### Setting the mean nearest-neighbour distance of VB2 (P6/mmm) through the share of V replaced by Ta

Calculations with r2SCAN in the unnamed code are used to find at which share of V replaced by Ta the mean nearest-neighbour distance of VB2 (P6/mmm) comes to 1.9488 Å, within 0.0040 Å. The available settings are 0, 33.3, 66.7 and 100 %. No other settings can be run.

We start at 100 %. The result is 1.9996 Å. The search started at an end of the range. That result is too high. The remaining settings all lie on one side. We run 66.7 % next and obtain 1.9567 Å. That moved toward the target but fell short. At 0 %, further on, the result is 1.9124 Å. The results at 0 % and 66.7 % bracket the target. We run at 33.3 % and get 1.9363 Å. The search ends without a match. The target of 1.9488 Å sits between the results for 33.3 % and 66.7 %. These settings are adjacent, and neither result is close enough. The best is 66.7 %, giving 1.9567 Å. Interpolating linearly gives an estimate of about 54 %.

Runs, in the order they were made:

| share replaced (%) | mean nearest-neighbour distance (Å) |
|---|---|
| 100 | 1.9996 |
| 66.7 | 1.9567 |
| 0 | 1.9124 |
| 33.3 | 1.9363 |